The aim is to find which of 13 silicon-doped crystals has a maximum gap near the Fermi level of 0.803 eV, to within 0.070 eV. The maximum gap near the Fermi level is calculated for one candidate at a time with r2SCAN+D3(BJ) in the unnamed plane-wave code.

Earlier calculations give the following values of distance to the site's neighbours for the candidates.

```json
[
  {"candidate": "ZnGeAs2", "crystal structure": "I-42d", "defect": "Si-doped, cell of 40 atoms", "mean distance to neighbours (Å)": 2.36},
  {"candidate": "BaLaAlS4", "crystal structure": "P2_1/m", "defect": "Si-doped, cell of 28 atoms", "mean distance to neighbours (Å)": 2.12},
  {"candidate": "Al2GaTe3", "crystal structure": "C2/m", "defect": "Si-doped, cell of 36 atoms", "mean distance to neighbours (Å)": 2.56},
  {"candidate": "MoSe2", "crystal structure": "P6_3/mmc", "defect": "Si-doped, cell of 24 atoms", "mean distance to neighbours (Å)": 2.39},
  {"candidate": "GaB5As6", "crystal structure": "Cm", "defect": "Si-doped, cell of 36 atoms", "mean distance to neighbours (Å)": 2.04},
  {"candidate": "Sb2Te2Se", "crystal structure": "R-3m", "defect": "Si-doped, cell of 35 atoms", "mean distance to neighbours (Å)": 2.67},
  {"candidate": "As2S3", "crystal structure": "C2/m", "defect": "Si-doped, cell of 30 atoms", "mean distance to neighbours (Å)": 2.33},
  {"candidate": "Ga3InSe4", "crystal structure": "P3m1", "defect": "Si-doped, cell of 32 atoms", "mean distance to neighbours (Å)": 2.38},
  {"candidate": "AgNO2", "crystal structure": "Imm2", "defect": "Si-doped, cell of 32 atoms", "mean distance to neighbours (Å)": 1.60},
  {"candidate": "Al5As2P3", "crystal structure": "I-4m2", "defect": "Si-doped, cell of 50 atoms", "mean distance to neighbours (Å)": 2.36},
  {"candidate": "AlInO3", "crystal structure": "P6_3/mmc", "defect": "Si-doped, cell of 30 atoms", "mean distance to neighbours (Å)": 1.76},
  {"candidate": "HfS3", "crystal structure": "P2_1/m", "defect": "Si-doped, cell of 32 atoms", "mean distance to neighbours (Å)": 2.78},
  {"candidate": "Ta2O5", "crystal structure": "Cmmm", "defect": "Si-doped, cell of 28 atoms", "mean distance to neighbours (Å)": 1.71}
]
```

Among silicon-doped crystals, a larger distance to the site's neighbours has mostly gone with a smaller maximum gap near the Fermi level in earlier results. This trend is used to choose which candidate to try. Starting with Si-doped Sb2Te2Se gives a maximum gap near the Fermi level of 0.220 eV. The result lies below the target. The next choice, Si-doped MoSe2, has a smaller distance to the site's neighbours of 2.39 Å and gives 0.430 eV. A straight line through the two most recent results gives an estimated distance to the site's neighbours of 1.89 Å for the target. Si-doped AlInO3, whose distance to the site's neighbours of 1.76 Å is the nearest available, gives 2.834 eV. Linear estimate from the last two results: distance to the site's neighbours about 2.29 Å. Closest remaining candidate: Si-doped As2S3, at 2.33 Å. Result: 0.792 eV. The result is within tolerance of the target, which identifies this as the crystal sought.